Among 12 crystals that contain zirconium, one is to be found whose Debye temperature equals 509 K within a tolerance of 20 K. The candidates are calculated one after another, with SevenNet-0 in SevenNet. The following table gives the known mean atomic mass of every candidate.

| candidate | mean atomic mass (u) |
|---|---|
| ZrSi2GeO8 (C2/m) | 29.00 |
| Zr2V (P-6m2) | 77.80 |
| Zr2HfNb2N5 (Cm) | 61.68 |
| ZrHf5N2 (C2) | 126.46 |
| BaZrTi2O7 (Imma) | 39.66 |
| ZrMo3N4 (P-6m2) | 54.39 |
| ZrTiPb2O6 (P4/mmm) | 64.95 |
| ZrHf3O8 (Immm) | 62.89 |
| Ce2ZrS6 (P-3m1) | 62.65 |
| Zr4CN3 (C2/m) | 52.37 |
| Zr10Al3Sn3 (P-62m) | 84.33 |
| ZrTi2NbN4 (P4/mmm) | 41.99 |

The selection is guided by earlier results for crystals that contain zirconium, in which a higher mean atomic mass mostly accompanies a lower Debye temperature.

ZrMo3N4 is calculated first. The result is 385 K. As the result is too low, BaZrTi2O7 is taken next, its mean atomic mass of 39.66 u being lower. The calculation gives 518 K. The crystal sought has thus been found, after two runs.